Searching among crystals that contain oxygen for a chosen minimum direct gap

This section searches 10 crystals that contain oxygen for one with a minimum direct gap of 0.7 eV, to within 0.1 eV. Candidates are calculated one at a time with PBE+D3(BJ) in GPAW 26.7.0. The crystal structures used here had been relaxed beforehand with PBE. For all candidates the mean atomic mass is available in advance, as shown below.

| candidate | mean atomic mass (u) |
|---|---|
| Cu2O (Pn-3m) | 47.70 |
| ZnO (P4_2/mnm) | 40.69 |
| Ga3NO3 (R-3m) | 38.74 |
| BAsO4 (I-4) | 24.95 |
| Al2SiGeO7 (Cm) | 24.24 |
| SnSiO4 (P-3m1) | 35.13 |
| GeO2 (C222_1) | 34.88 |
| CaCu2O2 (I4_1/amd) | 39.83 |
| MgZnO2 (Pm) | 30.42 |
| Cd4SiGeSn2O12 (R-3) | 48.99 |

Among crystals that contain oxygen, earlier results show that those with a higher mean atomic mass mostly have a smaller minimum direct gap. This trend guided the choice of candidates. For Al2SiGeO7, the first candidate, the minimum direct gap is 3.3 eV. The value exceeds the target, and the search therefore moves to a higher mean atomic mass. For CaCu2O2, with a mean atomic mass of 39.83 u, the result is 1.6 eV. A straight line through the last two results puts the target at a mean atomic mass of about 48.08 u. Of the remaining candidates, Cu2O comes nearest, with 47.70 u, and it gives 0.5 eV. As this is below the target, the next candidate is ZnO, whose mean atomic mass of 40.69 u is lower. Its calculation yields 0.7 eV. This crystal therefore meets the target of 0.7 eV, and no further candidates need to be examined.